# Uniaxial strain along z required for a target pressure in BaS (rock salt)

For BaS (rock salt), the uniaxial strain along z giving a pressure of -0.98 GPa, within 0.10 GPa, was sought. The runs used PBE in the unnamed plane-wave code. Runs were available for -3, -2.5, -2, -1.5, -1, -0.5, +0.5, +1 and +2.5 %, and only for these.

The run at -2.5 % came first and yielded 1.19 GPa. The value so far was too high. Because stretching a crystal lowers the pressure in it, the next run used -1.5 %, which gave 0.67 GPa.

The straight line through the last two points crossed the target at about +1.67 %. At +1 %, the nearest setting, the result was -0.40 GPa. Taking a straight line through the previous two runs, the target lay at about +2.36 %. +2.5 % was the nearest setting available and gave -0.92 GPa. The search ended here, since the result was within the tolerance.